Finding a target maximum atomic spin moment among crystals that contain lead

Here is how I searched the 12 crystals that contain lead for one with a maximum atomic spin moment of 1.11 μB, to within 0.10 μB. Each maximum atomic spin moment was calculated separately with r2SCAN in the unnamed code. For each candidate, the volume per atom is known from earlier calculations. Here they are:

<table>
<tr><th>candidate</th><th>structure</th><th>volume per atom (Å³)</th></tr>
<tr><td>FePbO2</td><td>P4/mmm</td><td>14.1</td></tr>
<tr><td>Gd2MnCoPb2</td><td>P-4m2</td><td>24.0</td></tr>
<tr><td>ZrRu2Pb3O9</td><td>Cmmm</td><td>13.0</td></tr>
<tr><td>CuPb2TeO6</td><td>I4/m</td><td>13.0</td></tr>
<tr><td>FePb</td><td>P6/mmm</td><td>20.6</td></tr>
<tr><td>Fe2SnPbO6</td><td>P4/mmm</td><td>11.4</td></tr>
<tr><td>ThFePb</td><td>P-62m</td><td>23.4</td></tr>
<tr><td>InFe6Pb5</td><td>Imm2</td><td>20.2</td></tr>
<tr><td>Ta2AlRuPb4O12</td><td>I4/mmm</td><td>12.6</td></tr>
<tr><td>NbRuPb2O6</td><td>P4/mmm</td><td>12.9</td></tr>
<tr><td>RuPbO3</td><td>Imma</td><td>12.4</td></tr>
<tr><td>Sr2RuPbO6</td><td>P4/mmm</td><td>14.0</td></tr>
</table>

Since earlier results for crystals that contain lead show that a larger volume per atom mostly comes with a larger maximum atomic spin moment, I let this guide the choice.

To begin with I took Sr2RuPbO6, which gave 1.54 μB.

Since the result was above the target, I moved to NbRuPb2O6, with a smaller volume per atom of 12.9 Å³, and got 0.65 μB.

To bring the value up, the next candidate needed a larger volume per atom, so I took ZrRu2Pb3O9 (13.0 Å³), which gave 1.09 μB.

That matches 1.11 μB, so this crystal is the one the search was after.